Among 9 crystals of space group Pmmm that contain aluminium, we look for one whose Young's modulus is 173.54 GPa, to within 9.00 GPa. Each candidate is calculated separately with MACE-MPA-0, using MACE.

Earlier calculations provide the volume per atom of every candidate, which we collect here.

| candidate | volume per atom (Å³) |
|---|---|
| NbAlB4 | 8.9 |
| TaAlB4 | 8.9 |
| VAlB4 | 8.1 |
| Hf2AlPt | 18.4 |
| Sc3AlN4 | 10.8 |
| Zr2Al12WMo | 15.8 |
| Ti2TaAl3 | 16.3 |
| Al6Cu5Rh | 13.2 |
| Nb3Al5 | 16.4 |

In earlier results for crystals of space group Pmmm that contain aluminium, crystals whose volume per atom is larger mostly have a Young's modulus that is lower. This gives us a reasonable order in which to try the candidates. The first candidate is Hf2AlPt, and its Young's modulus comes out as 132.35 GPa. This is too low, so we turn to a crystal with a smaller volume per atom: Nb3Al5, whose volume per atom is 16.4 Å³. It gives 179.29 GPa. The result lies within the tolerance, which makes this the crystal sought. No further candidates need to be checked.